At what strain along [0001] under uniaxial stress does the volume per atom of Al2O3 (R-3c) come to 8.62 Å³ within 0.01 Å³? I determined this with PET-OMAD-S calculations in UPET. The available runs cover 0, +0.8, +1.6 and +2.4 % and nothing in between.

The run at +1.6 % comes out at 8.66 Å³. With the value too high, I used what is known from physics: stretching a crystal usually gives it more volume. That pointed me to +0.8 %, and the run gave 8.62 Å³. That is close enough, so no further runs were needed.